This section follows a search for the biaxial strain in the (100) plane that gives W4Te3Se5 (Cm) a mean nearest-neighbour distance of 2.582 Å, within 0.001 Å, the mean nearest-neighbour distance being calculated with SevenNet-0+D3(BJ) in SevenNet. The calculations, however, can be carried out only at the settings 0, +0.8, +1.6 and +2.4 %, and the answer must therefore be sought among these values.

At 0 %, the starting point, the result is 2.578 Å. It is known that stretching a crystal usually moves its atoms apart. With the current value too low, this fixes the side on which the search must continue, and the run with +0.8 % returned 2.582 Å. The value is within the tolerance, so the search stops at this point.